### Matching a required volume per atom across crystals of space group Pm

The aim was to find, among 14 crystals of space group Pm, a crystal whose volume per atom equals 29.6 Å³ to within 0.4 Å³. Each candidate was calculated in turn using r2SCAN+D3(BJ) in VASP 6.6.1.

The mean atomic mass, which is already known for every candidate, is listed below.

| candidate | mean atomic mass (u) |
|---|---|
| W4Se5S3 | 102 |
| AlGa2In5Te3Se5 | 95 |
| TaSnSe2S2 | 87 |
| ZrTeSe2 | 94 |
| TaNbS4 | 67 |
| Hf2Sn2Te5S3 | 111 |
| Zr2TeSeS2 | 76 |
| WMo3Se2S6 | 68 |
| Sn4Se3S5 | 73 |
| Ga3SbTe4Se2 | 100 |
| VWMo2Te8 | 121 |
| HfTiS6 | 52 |
| LuTaSe2S2 | 96 |
| Mo4Te5S3 | 93 |

The selection relied on a trend seen in earlier results for crystals of space group Pm, in which a higher mean atomic mass usually accompanies a larger volume per atom.

The search started with ZrTeSe2, yielding 25.9 Å³. To raise the value, a candidate with a higher mean atomic mass was selected. Hf2Sn2Te5S3, with 111 u, gave 29.3 Å³. As the value lies within the tolerance, this is the crystal sought, found after two runs.